Which of 9 crystals that contain phosphorus reaches an elastic constant C44 of 87.6 GPa, within 1.0 GPa? Each candidate is calculated in turn with MACE-MPA-0 in MACE. The table below lists the mean nearest-neighbour distance of every candidate, taken from earlier calculations.

\begin{tabular}{lr}
\hline
candidate & mean nearest-neighbour distance (Å) \\
\hline
Al4As3PO16 (I-4) & 1.68 \\
KScPBr (R3m) & 2.87 \\
Ga3AsP2 (I-4m2) & 2.41 \\
In5SbP4 (I-4) & 2.61 \\
Hg3P2 (Pn-3m) & 2.75 \\
B2PN (P3m1) & 1.70 \\
Al5InPN5 (P3m1) & 1.94 \\
Al2In3As2P3 (R3m) & 2.50 \\
BaNi2AsP (I4mm) & 2.49 \\
\hline
\end{tabular}

For crystals that contain phosphorus, earlier results show that a larger mean nearest-neighbour distance mostly goes with a lower elastic constant C44, and this guides the choice.

1. The search starts with Ga3AsP2, which gives 52.1 GPa.
2. This result is too low, so a crystal with a smaller mean nearest-neighbour distance is taken next: B2PN, with a mean nearest-neighbour distance of 1.70 Å. It gives 87.2 GPa.

The crystal sought is thus found, its value meeting the target of 87.6 GPa within the tolerance.